This section determines which share of Te replaced by S brings the lattice parameter a of InSiTe3 (single layer) to 6.3113 Å within 0.0400 Å, using PBEsol in GPAW 26.7.0. Calculations are available only at 0, 16.7, 66.7, 83.3 and 100 %.

Beginning at 16.7 %, the calculation returns 6.8696 Å. A value above the target after one run leaves the direction open, so the next run is placed at 66.7 %. The result is 6.4427 Å. A straight line through the previous two results crosses the target at about 82 %. Taking the nearest available setting, 83.3 %, yields 6.3327 Å. This meets the target 6.3113 Å within the tolerance, and no further run is needed.